Task: among 10 crystals that contain molybdenum, find one with a volume per atom of 16.5 Å³, within 0.2 Å³. Method: SCAN+rVV10. Program: VASP 6.6.1. One candidate per run. Known mean atomic mass of the candidates:

```
candidate         mean atomic mass (u)
Ag2MoO4 (spinel)                  53.7
TaMo (Cmmm)                      138.4
MoO2 (P4_2/mnm)                   42.6
MoC (P6_3/mmc)                    54.0
Ta3Mo (Fm-3m)                    159.7
Ag4WMoO8 (F-43m)                  59.9
TaW5Mo2 (I4/mmm)                 161.5
NbMo (Cmmm)                       94.4
TiMoSi4 (P4/mmm)                  42.7
MoB (I4_1/amd)                    53.4
```

The choice uses a trend seen before in crystals that contain molybdenum. Crystals of this kind with a higher mean atomic mass mostly have a larger volume per atom.

Start with MoO2. The run gives 11.4 Å³. Below the target. Next candidate: TaMo, with a higher mean atomic mass of 138.4 u. Result: 16.4 Å³. The result is within the tolerance. This crystal is the answer. The search took two runs.